For GaIn3P4 (R3m), we seek the strain along [0001] under uniaxial stress giving a density of 4.60 g/cm³, with a tolerance of 0.01 g/cm³, from PBEsol calculations carried out in VASP. Calculations are available only at -1.5, 0, +1.5 and +3 %.

The calculation at 0 %, the starting point, gives 4.64 g/cm³. It is known that stretching a crystal usually lowers its density. As the result was too high, the search moved to +3 % and obtained 4.57 g/cm³. A straight line through the last two runs reaches the target at about +1.7 %. The nearest available setting, +1.5 %, gives 4.60 g/cm³. The target of 4.60 g/cm³ is thus met within the tolerance, and the search stops here.